## A crystal with a chosen minimum direct gap among crystals of four elements

Among 14 crystals of four elements, we look for one with a minimum direct gap of 4.222 eV, within 0.300 eV. Each candidate is calculated in turn with PBE0@PBE in GPAW. All structures were taken after a relaxation with LDA.

The table below gives the known mean atomic mass of every candidate.

| candidate | mean atomic mass (u) |
|---|---|
| Na2TaNbO6 (P4/mmm) | 41.58 |
| BaSrZr2O6 (P4/mmm) | 50.34 |
| CdBiClO2 (Cmcm) | 77.77 |
| ZnCdHgS3 (Imm2) | 79.09 |
| BaBiClO2 (Cmcm) | 82.75 |
| CaMgSi2O6 (C2/c) | 21.65 |
| BaCaSn2O6 (P4/mmm) | 51.08 |
| Cs2NaYF6 (Fm-3m) | 49.17 |
| Al2GaInO6 (P-3m1) | 33.45 |
| TaAg3Sb2O9 (P-3m1) | 59.47 |
| SnPbBi2O6 (R3) | 83.99 |
| Zn6Te3SeS2 (Cm) | 76.51 |
| SrCaHf2O6 (Imm2) | 58.07 |
| Cs2KYF6 (Fm-3m) | 50.78 |

Within crystals of four elements, earlier results link a higher mean atomic mass to a smaller minimum direct gap in most cases. This points the search to the next candidate.

We begin with ZnCdHgS3. Its minimum direct gap comes out as 2.424 eV.

The result is below the target. We turn to TaAg3Sb2O9, whose mean atomic mass is lower at 59.47 u, and obtain 4.012 eV.

Its value matches the target of 4.222 eV within the tolerance, so this is the crystal the search looked for.